Search of films with (100) faces for a set value of ionisation energy

An ionisation energy of 6.69 eV, to within 0.08 eV, is sought among 11 films with (100) faces. Each candidate in turn is calculated with PBE in VASP 6.6.1.

The following table lists the mean nearest-neighbour distance of the candidates, drawn from calculations carried out earlier.

| candidate | crystal structure | film | mean nearest-neighbour distance (Å) |
|---|---|---|---|
| Pd2TeSe3(100) | P2_1 | 18.2 Å | 2.460 |
| Sc4InN5(100) | I4/m | 10.8 Å | 2.159 |
| RuGeS(100) | Pmn2_1 | 7.4 Å | 2.343 |
| LaTaSi2O8(100) | I-4m2 | 3.5 Å | 1.734 |
| Si2SnC3(100) | Imm2 | 8.1 Å | 1.893 |
| Sr2MgWO6(100) | I4/m | 5.6 Å | 1.966 |
| GaIn2Sb3(100) | I-4m2 | 4.6 Å | 2.751 |
| HfSnO4(100) | C2/m | 10.5 Å | 2.062 |
| Ga3Sb2P(100) | I-4m2 | 8.5 Å | 2.527 |
| GaAlP2(100) | P-4m2 | 17.5 Å | 2.367 |
| MgF2(100) | rutile | 7.0 Å | 1.956 |

The choice is guided by earlier results for films with (100) faces: within that group, those with a larger mean nearest-neighbour distance mostly show a lower ionisation energy.

First, Ga3Sb2P(100) is calculated, giving an ionisation energy of 4.54 eV. This is too low, so the next candidate has a smaller mean nearest-neighbour distance: HfSnO4(100), with 2.062 Å. It gives 5.97 eV. A linear estimate based on the last two results puts the required mean nearest-neighbour distance at about 1.828 Å. The nearest candidate left is Si2SnC3(100), with 1.893 Å, and the calculation gives 4.97 eV. This goes against the rule of thumb: Si2SnC3(100) lies further from the target, showing that mean nearest-neighbour distance is not the whole story. The search goes on. Since the result falls short of the target, LaTaSi2O8(100) is chosen next for its smaller mean nearest-neighbour distance of 1.734 Å. Its value is 6.64 eV. The search therefore ends here, after four runs, with this crystal as the answer.